# Selection of crystals of four elements by mean nearest-neighbour distance

The search seeks, among 12 crystals of four elements, one with a mean nearest-neighbour distance of 2.0352 Å to within 0.0300 Å, calculating each candidate in turn with r2SCAN in VASP.

The mean atomic mass of each candidate is already known:

| candidate | structure | mean atomic mass (u) |
|---|---|---|
| TaPb2BiO6 | Pmna | 90.0 |
| LiZrAlPd | F-43m | 57.9 |
| CuAgPdSn | Pm | 99.1 |
| Ta3Nb3C2N | P3 | 95.5 |
| ScAlIn2N4 | P3m1 | 44.7 |
| AlIn4AsP4 | Cm | 68.5 |
| ZrTiWSi6 | P2 | 54.6 |
| SrAuPdGe2 | I-4m2 | 107.3 |
| YGaIn2N4 | Pm | 55.5 |
| TaNbMoP3 | Amm2 | 77.1 |
| Hg5Te2Se2S | Imm2 | 144.8 |
| Sc2AlBiO6 | P-6m2 | 42.2 |

Earlier results for crystals of four elements show that those with a higher mean atomic mass mostly have a larger mean nearest-neighbour distance, which guides the choice of candidates.

1. TaPb2BiO6 is taken first and gives 2.1519 Å.
2. The value is too high. AlIn4AsP4 is calculated next, because its mean atomic mass of 68.5 u is lower. The result is 2.4905 Å.
3. Contrary to the rule of thumb, AlIn4AsP4 departs further from the target, showing that mean atomic mass does not decide alone. To lower the result, Sc2AlBiO6, with a lower mean atomic mass of 42.2 u, is calculated next: 2.0385 Å.

The search ends here, as this crystal fulfils the requirement.